## Finding the biaxial strain in the (10-10) plane that gives Ba2TaBiO6 (R-3) a chosen density

The aim of this experiment is to find the biaxial strain in the (10-10) plane at which Ba2TaBiO6 (R-3) has a density of 7.879 g/cm³, with a tolerance of 0.010 g/cm³. The runs use r2SCAN in the unnamed plane-wave code. Within this protocol, a run can be made at each of -2, -1, 0, +1 and +2 %, and at no setting outside this list.

The first run, at −2 %, gives 8.177 g/cm³. So far the result is too high. It is known that stretching a crystal usually lowers its density. The search therefore continues with 0 %, and the calculation returns 8.005 g/cm³. The last two runs, joined by a straight line, point to roughly +1.5 %. The closest setting that can be used is +1 %, and it yields 7.966 g/cm³. Since the last step fell short, the search continues in the same direction to +2 %, which gives 7.886 g/cm³. That is within the tolerance, and no further run is needed.